At what biaxial strain in the (010) plane does the mean nearest-neighbour distance of PdPtSi2 (Pmc2_1) reach 2.4329 Å, within 0.0008 Å? To be settled by PBEsol calculations in Quantum ESPRESSO 7.5. Possible settings for the runs: 0, +1.2, +2.4 and +3.6 % only.

Began at 0 % and got 2.4251 Å.

+1.2 % next, because the value is too low and stretching a crystal usually moves its atoms apart. Result: 2.4308 Å.

Still short of the target after the last step, so further in the same direction, to +2.4 %. Result: 2.4348 Å.

Between +1.2 % and +2.4 % there is no further setting, and the target of 2.4329 Å sits between them. Neither result is within tolerance. Nearest: +2.4 %, giving 2.4348 Å. Interpolating linearly gives about +1.8 %.

The runs, tabulated in the order they were performed:

```
strain (%)  mean nearest-neighbour distance (Å)
0                                        2.4251
1.2                                      2.4308
2.4                                      2.4348
```